## Required biaxial strain in the (0001) plane for a target mean nearest-neighbour distance in HfSiO4 (P-6m2)

For HfSiO4 (P-6m2), which biaxial strain in the (0001) plane gives a mean nearest-neighbour distance of 1.676 Å within 0.001 Å? Calculations with r2SCAN+rVV10 in VASP 6.6.1 answer this. The run grid is fixed at -4.5, -3, -1.5 and 0 %. Points between these settings cannot be run.

Run 1 at 0 % gives 1.691 Å. It is known that stretching a crystal usually moves its atoms apart. The value is too high, so -3 % is the next setting. It gives 1.681 Å. A linear estimate puts the target near -4.5 %. The run at -4.5 %, the nearest available, gives 1.676 Å. The result is close enough to 1.676 Å. The search ends here, after three runs.